### Crystal selection by net spin moment per atom among crystals that contain iron

The question is which of 16 crystals that contain iron has a net spin moment per atom equal to 0.42 μB to within 0.07 μB. Candidates are calculated one after another with PBE, using VASP 6.6.1.

The mean nearest-neighbour distance of each candidate, known from earlier calculations, is listed below.

```
candidate	mean nearest-neighbour distance (Å)
FeRuSb2O6 (C2/m)	2.01
Fe4CoNi2Pd (P4/mmm)	2.50
Fe2SnPbO6 (P4/mmm)	2.08
YScFe2O6 (P-3m1)	1.99
ZnFePBr (Cm)	2.44
SrFeNO2 (P4/mmm)	2.06
Mn2Fe3Ni3Pt4 (Amm2)	2.62
MnFeNi6 (P4/mmm)	2.50
FeI3O9 (P6_3)	1.85
FeNi9PdPt (P4mm)	2.52
CeFeSi (P4/nmm)	2.53
ScFe2RuO6 (R3)	1.97
FeCoNi2 (P-3m1)	2.49
Fe3Co3Ni4 (P4mm)	2.49
MnFe2Pt (Pmm2)	2.56
MnFe2Ni3 (Pmma)	2.52
```

In earlier results for crystals that contain iron, crystals with a larger mean nearest-neighbour distance mostly also had a larger net spin moment per atom, and this is used to direct the search. Run 1, YScFe2O6: 0.85 μB. The value is too high. FeI3O9, with its smaller mean nearest-neighbour distance of 1.85 Å, is calculated next and yields 0.38 μB. This crystal meets the criterion, which concludes the search.